Our question concerns CaMgGe (half-Heusler): what thickness of a film with (110) faces brings its electron affinity to 2.688 eV, give or take 0.020 eV? To find out, we run r2SCAN calculations in the unnamed plane-wave code. The set of possible settings is fixed: runs can be made at 4.8, 9.6, 14.4 and 19.2 Å, but not at any other value.

Our first run is at 14.4 Å, and it comes out at 2.802 eV. The value lies above the target. Since one run does not show the direction, we try 4.8 Å next, which gives 2.490 eV.

With the target enclosed by the runs at 4.8 Å and 14.4 Å, a setting between the two, 9.6 Å, is the natural next step. It yields 2.687 eV. This result is within the tolerance, which completes the search.